Picking from crystals that contain tungsten the crystal closest to a target density of states near the Fermi level

Which of these 14 crystals that contain tungsten has a density of states near the Fermi level of 1.01 states/eV per atom, within 0.03 states/eV per atom? We find out by calculating one candidate after another with r2SCAN in VASP 6.6.1.

For each candidate we already have the mean atomic mass:

\begin{tabular}{lrr}
\hline
candidate & structure & mean atomic mass (u) \\
\hline
WAs2 & P6\_222 & 111 \\
TiWSi & P3m1 & 87 \\
TiAl5CoW & P4/mmm & 53 \\
TaW2MoN4 & Amm2 & 88 \\
ZrTa2WSi4 & Pmm2 & 94 \\
PtWMoSi3 & Amm2 & 93 \\
AlWO4 & Cmmm & 46 \\
NbW2Si5Ge & Cm & 75 \\
WMo2N3 & P-6m2 & 70 \\
MnW3 & R-3m & 152 \\
Co5RuW2 & Amm2 & 95 \\
Ta4W & I4/m & 182 \\
ZrWSi2Ge2 & C2 & 79 \\
TaW3C2N2 & Cm & 98 \\
\hline
\end{tabular}

Among crystals that contain tungsten, a higher mean atomic mass has mostly gone with a higher density of states near the Fermi level in earlier results, so the search uses that. AlWO4 first. Its density of states near the Fermi level is 0.16 states/eV per atom. Below target. Next is MnW3, with a higher mean atomic mass of 152 u. Result: 0.75 states/eV per atom. Too low. So next a crystal with a higher mean atomic mass: Ta4W, whose mean atomic mass is 182 u. It gives 1.00 states/eV per atom. So this is the crystal we were looking for.